**SrTiO3 (cubic perovskite): adjusting biaxial strain in the (001) plane to reach a given minimum direct gap**

The task in this entry is to find the biaxial strain in the (001) plane at which the minimum direct gap of SrTiO3 (cubic perovskite) comes to 3.645 eV, with a tolerance of 0.005 eV. I use HSE06 in VASP. Before these calculations I relaxed the crystal structures with a different method, PBE. Only the settings -4.5, -3, -1.5 and 0 % are open to calculation.

The run at 0 % comes first and gives 3.550 eV. I began at an extreme setting, and the value came out too low. That leaves the settings on a single side, and of these I take -1.5 % next. The result is 3.579 eV. The linear estimate through the last two points is -4.9 %. Taking the nearest available setting, -4.5 %, I obtain 3.644 eV. This result lies close enough to 3.645 eV, and the search ends after three runs.